## Choice of a crystal with a prescribed density of states near the Fermi level from crystals of space group I-4m2 that contain selenium

To find which of 11 crystals of space group I-4m2 that contain selenium has a density of states near the Fermi level of 0.218 states/eV per atom within 0.010 states/eV per atom, I calculated the candidates one by one using VASP at the PBEsol level. The volume per atom of each candidate is known from earlier calculations and is listed in the following table.

```json
[
  {"candidate": "ScInGeSe4", "volume per atom (Å³)": 23.520},
  {"candidate": "HfSeSN2", "volume per atom (Å³)": 15.380},
  {"candidate": "TiSeSN2", "volume per atom (Å³)": 14.091},
  {"candidate": "In4Te2SeS", "volume per atom (Å³)": 26.353},
  {"candidate": "InGeSbSe4", "volume per atom (Å³)": 24.806},
  {"candidate": "ZrSeSN2", "volume per atom (Å³)": 15.649},
  {"candidate": "ScGaGeSe4", "volume per atom (Å³)": 22.003},
  {"candidate": "ZrTiSe4", "volume per atom (Å³)": 23.535},
  {"candidate": "MgCu2SeS2", "volume per atom (Å³)": 19.588},
  {"candidate": "In2SnSe4", "volume per atom (Å³)": 25.619},
  {"candidate": "Bi2AsSeCl", "volume per atom (Å³)": 26.962}
]
```

The choice was guided by earlier results for crystals of space group I-4m2 that contain selenium, in which a larger volume per atom mostly came with a lower density of states near the Fermi level.

A first calculation for HfSeSN2 gave 0.548 states/eV per atom. This is too high, so I turned to a crystal with a larger volume per atom: InGeSbSe4, whose volume per atom is 24.806 Å³. It gave 0.212 states/eV per atom. This crystal is the one that was sought, and the search ended after two runs.